The elastic constant C33 of crystals that contain indium: a search for a target value

Calculations with PBE in the unnamed code are used to search 11 crystals that contain indium. The target is an elastic constant C33 of 364 GPa, with a tolerance of 10 GPa. One candidate is calculated at a time. Each candidate's formation energy is available from earlier calculations. These values appear in the table that follows.

\begin{tabular}{lrr}
\hline
candidate & structure & formation energy (eV/atom) \\
\hline
TiNbInC & P-6m2 & -0.62 \\
ScAl2InN4 & P3m1 & -0.95 \\
YAlInN3 & P3m1 & -0.67 \\
In3AsP2 & P3m1 & -0.24 \\
In2SbAs & R3m & -0.16 \\
GaInS3 & P6\_3/mmc & -0.48 \\
Al3In2N5 & R-3m & -0.44 \\
AlGaIn2P4 & P3m1 & -0.35 \\
AlGaIn5N7 & R3m & -0.09 \\
AlGaIn2Sb4 & P3m1 & -0.12 \\
AlGaIn2As4 & P3m1 & -0.29 \\
\hline
\end{tabular}

The choice is guided by a trend. For crystals that contain indium, those with a higher formation energy mostly show a lower elastic constant C33.

First, AlGaIn2P4 is calculated. Its elastic constant C33 is 146 GPa. Too low. We move to a lower formation energy and select YAlInN3, with -0.67 eV/atom. There the value is 362 GPa. The search is complete after two runs. This is the crystal sought.